Search for a target formation energy in a set of crystals of space group R-3m

Which of 11 crystals of space group R-3m has a formation energy of −0.54 eV/atom, within 0.06 eV/atom? The formation energy is calculated for one candidate at a time with PBEsol in the unnamed code. The mean atomic mass of each candidate is already known and is listed below.

```json
[
  {"candidate": "InAgS2", "mean atomic mass (u)": 71.70},
  {"candidate": "Ta2Al3Co", "mean atomic mass (u)": 83.63},
  {"candidate": "ErVC2", "mean atomic mass (u)": 60.56},
  {"candidate": "HfZn3Al3", "mean atomic mass (u)": 65.08},
  {"candidate": "Nb3Sb2", "mean atomic mass (u)": 104.45},
  {"candidate": "Sc2AsSe", "mean atomic mass (u)": 60.95},
  {"candidate": "Ag5Br2N", "mean atomic mass (u)": 89.15},
  {"candidate": "NbVC2", "mean atomic mass (u)": 41.97},
  {"candidate": "Ag3Au3Sn2", "mean atomic mass (u)": 143.99},
  {"candidate": "LaOF", "mean atomic mass (u)": 57.97},
  {"candidate": "Ga2AsP", "mean atomic mass (u)": 61.34}
]
```

Among crystals of space group R-3m, a higher mean atomic mass has in earlier results mostly gone together with a higher formation energy. The search makes use of this tendency.

For the first candidate, Ag3Au3Sn2, the formation energy comes out as −0.03 eV/atom. The result is too high, so a crystal with a lower mean atomic mass is taken next: Nb3Sb2, with a mean atomic mass of 104.45 u. It gives −0.24 eV/atom. Drawing a straight line through the last two points gives a mean atomic mass of approximately 47.96 u. Among the candidates not yet calculated, NbVC2 (41.97 u) is nearest, and it gives −0.54 eV/atom. This is the crystal that was sought, and the search ends here.